### Finding the strain along [010] under uniaxial stress that gives NiAs2 (Pnnm) a chosen mean nearest-neighbour distance

The aim is to find the strain along [010] under uniaxial stress at which the mean nearest-neighbour distance of NiAs2 (Pnnm) reaches 2.3953 Å, within 0.0020 Å. Calculations with PET-OMat-S in UPET answer this. The calculations are available only at the following settings: 0, +1.2, +2.4 and +3.6 %.

At 0 %, the result is 2.3650 Å.

It is known that stretching a crystal usually moves its atoms apart. With the current value too low, this fixes the side on which the next setting lies. The run at +2.4 % gave 2.3948 Å.

This value is within the tolerance. The search ends after two runs.